Finding a crystal with a given electron affinity among films with (11-20) faces

There are 12 films with (11-20) faces to choose from. The aim is an electron affinity of 2.9 eV, within 0.1 eV. Candidates are calculated one after the other with r2SCAN+D4 in VASP. Before these calculations, the structures were relaxed with another method. That method was r2SCAN.

The band gap of every candidate is known from earlier calculations. It is shown below.

| candidate | crystal structure | film | band gap (eV) |
|---|---|---|---|
| GaInP2(11-20) | P3m1 | 8.0 Å | 1.97 |
| Cs2O(11-20) | R-3m | 10.3 Å | 1.09 |
| MgS2(11-20) | R-3m | 3.9 Å | 2.12 |
| SrZn2N2(11-20) | P-3m1 | 7.1 Å | 0.63 |
| SiC(11-20) | wurtzite | 9.2 Å, H-capped | 3.25 |
| Hg2TeS(11-20) | R3m | 8.8 Å | 0.99 |
| SbAs(11-20) | R3m | 10.1 Å | 0.25 |
| MgCdS2(11-20) | R3m | 8.1 Å | 2.90 |
| GaAs(11-20) | wurtzite | 10.2 Å | 1.57 |
| Ga2AsN(11-20) | P3m1 | 7.1 Å | 0.88 |
| MgTe(11-20) | wurtzite | 11.5 Å | 3.31 |
| BaMgC2O6(11-20) | R-3m | 10.1 Å | 4.44 |

For films with (11-20) faces, earlier results link band gap and electron affinity. When the band gap is larger, the electron affinity is mostly smaller. This guides the search.

We start with Cs2O(11-20). The calculation gives 1.1 eV.

This result is too low. A crystal with a smaller band gap is tried next. That is SbAs(11-20), with a band gap of 0.25 eV. It gives 4.6 eV.

The last two results define a straight line. That line reaches the target at a band gap of about 0.66 eV. Of the candidates left, SrZn2N2(11-20) is nearest (0.63 eV). It yields 2.8 eV.

The result lies within the tolerance. So this is the crystal sought.